Searching crystals that contain scandium for a target band gap

Target: a band gap of 1.0 eV, within 0.2 eV. Candidates: 9 crystals that contain scandium. Method: optB88-vdW in SIESTA 5.4.2, one crystal per run. For each candidate we already have the volume per atom from previous calculations, as listed here:

| candidate | volume per atom (Å³) |
|---|---|
| LiScH2F2 (R3m) | 10.7 |
| LaScO3 (R-3c) | 13.4 |
| Y6ScInN8 (P2/m) | 14.2 |
| Sc2NbVSi4 (Pm) | 16.3 |
| LiScAl6 (Fm-3m) | 17.3 |
| LiScO2 (P4_12_12) | 13.2 |
| LaScNb2O8 (Cm) | 13.5 |
| ScS (rock salt) | 17.8 |
| LiScS2 (R-3m) | 18.0 |

Earlier results for crystals that contain scandium show that those with a larger volume per atom mostly have a smaller band gap. We use this to guide the choice of the next candidate.

We start with LaScNb2O8. It gives 2.7 eV.

Too high. We move to a crystal with a larger volume per atom, namely ScS (17.8 Å³), which gives 0.0 eV.

According to a straight line through the two most recent results, the target corresponds to a volume per atom of about 16.2 Å³. The candidate closest to this value is Sc2NbVSi4, with 16.3 Å³, and it produces 0.0 eV.

The result falls short, so we pick Y6ScInN8, with a smaller volume per atom of 14.2 Å³. Its result is 0.5 eV.

Based on the results so far and the rule used to guide the search, the crystal we want should have a volume per atom between 13.5 Å³ and 14.2 Å³. None of the remaining untried candidates falls in that range. The closest result was that of Y6ScInN8, at 0.5 eV.